Selecting from films that contain nitrogen by ionisation energy

Which of 10 films that contain nitrogen has an ionisation energy within 0.1 eV of 5.2 eV? Candidates are calculated one by one with HSE06@PBE in GPAW. The crystal structures were relaxed with PBEsol before these calculations.

The table lists the band gap of each candidate, taken from earlier calculations.

| candidate | crystal structure | film | band gap (eV) |
|---|---|---|---|
| TaNO(010) | P2_1/c | 7.5 Å | 1.724 |
| Ga3As2N(10-10) | – | 10 Å, N at the surface | 0.484 |
| NaGeNO(100) | Pca2_1 | 14.0 Å | 3.701 |
| AlIn5N6(10-10) | P31m | 15.6 Å | 1.354 |
| GaN(110) | zinc blende | 15.9 Å | 2.814 |
| ZnSiN2(11-20) | R3m | 4.6 Å | 2.363 |
| ZnGeN2(010) | P2_1/c | 12.7 Å | 2.911 |
| ZrSiN2F2(010) | – | 7 Å, F at the surface | 4.066 |
| Sn3N4(0001) | P6_3/m | 5.2 Å | 0.994 |
| NaN3(100) | C2/m | 11.8 Å | 5.417 |

Earlier results for films that contain nitrogen show that those with a larger band gap mostly have a higher ionisation energy. This guides the choice of the next candidate. Starting with ZnGeN2(010), the result is 6.8 eV. Since the value is above the target, a crystal with a smaller band gap is chosen next. This is Ga3As2N(10-10) (0.484 eV), which gives 5.2 eV. This crystal is the one that was looked for, and the search ends here.